Which of 13 crystals that contain scandium has an effective hole mass of 1.092 mₑ, within 0.100 mₑ? Candidates are calculated one at a time, using LAK in VASP. All crystal structures come from an earlier relaxation with PBEsol.

The band gap of every candidate is known from earlier calculations. It is listed below.

```
candidate	structure	band gap (eV)
MgSc2O4	I4/mmm	3.0
ScAl2InO6	P-3m1	3.9
MgScGaO4	R3m	4.1
ScInN2	Pmmn	2.5
Y2Sc2GaN5	Cm	1.3
Sc2AlGaN4	P3m1	3.6
Sc3BN4	Pm	1.1
ScGaO3	P6_3/mmc	3.8
Sc7GaN8	P-6m2	1.4
KScTi2O6	Pmm2	3.6
Li4Sc2BiSbS8	P-1	1.5
Sc2AlIn2N5	R3m	1.7
Y6ScGaN8	P2/m	0.9
```

For crystals that contain scandium, band gap and effective hole mass tend to rise together. Earlier results show a larger band gap mostly paired with a larger effective hole mass. This steers the choice. First up: Sc2AlIn2N5, with a calculated effective hole mass of 0.602 mₑ. The result is too low. Next is ScInN2, with a larger band gap (2.5 eV). It gives 0.597 mₑ. The rule of thumb fails for ScInN2. The result moved away from the target. The band gap is only a partial guide. Since the result is too low, we go to a larger band gap: MgSc2O4, at 3.0 eV, gives 1.090 mₑ. This is the crystal that was looked for. The search took three runs.